Ga5SbAs2P2 (I-4m2): choice of biaxial strain in the (001) plane for a target mean nearest-neighbour distance

For Ga5SbAs2P2 (I-4m2), the biaxial strain in the (001) plane is varied until the mean nearest-neighbour distance comes within 0.002 Å of 2.459 Å. All runs use PET-OMAD-S in UPET 0.3.1. The choice of setting is limited to 0, +1.2, +2.4 and +3.6 %.

Starting at 0 % gives a value of 2.431 Å. So far the result is too low. Since stretching a crystal usually moves its atoms apart, the search moves to +2.4 %. The value there is 2.453 Å. The next setting comes from a straight line through the last two runs, which gives about +3.1 %. The nearest available choice is +3.6 %. The run there gives 2.464 Å. +2.4 % and +3.6 % are neighbouring settings. The target of 2.459 Å lies between their results. Neither result is within the tolerance. The closer one is +3.6 %, with 2.464 Å. A straight line between the two results reaches 2.459 Å at about +3.1 %.